Which of 12 elemental crystals has a Debye temperature of 2273 K, within 20 K? We compute the Debye temperature one candidate at a time with rSCAN in VASP 6.6.1. Earlier calculations give the volume per atom of each candidate:

```
candidate     volume per atom (Å³)
Si (diamond)                20.069
Rh (fcc)                    13.739
W (bcc)                     15.722
Ag (fcc)                    17.219
Ir (fcc)                    14.304
Re (fcc)                    14.737
Au (fcc)                    17.542
Ru (fcc)                    13.577
Pd (fcc)                    14.904
Sn (diamond)                35.484
Mo (bcc)                    15.623
C (diamond)                  5.619
```

Earlier results show that, for elemental crystals, the Debye temperature is mostly lower when the volume per atom is larger. This guides which candidate comes next.

Starting with Ag, the Debye temperature comes out as 224 K.

Since the value is too low, we pick C with its smaller volume per atom (5.619 Å³) and obtain 2281 K.

That matches 2273 K within tolerance, and this crystal is the one looked for, found after two runs.